For Si3GeSn2 (I-4m2), the pressure giving a density of 4.39 g/cm³, within 0.01 g/cm³, was sought. The runs used PBE in CP2K. Runs were available for 0, 1, 2 and 3 GPa, and only for these.

A first run was made at 1 GPa. It gave 4.26 g/cm³.

3 GPa was run next and gave 4.39 g/cm³. It lay on the side indicated by physics, since pressure raises the density and the value so far had been too low.

Since this met the target within the tolerance, the search was complete after two runs.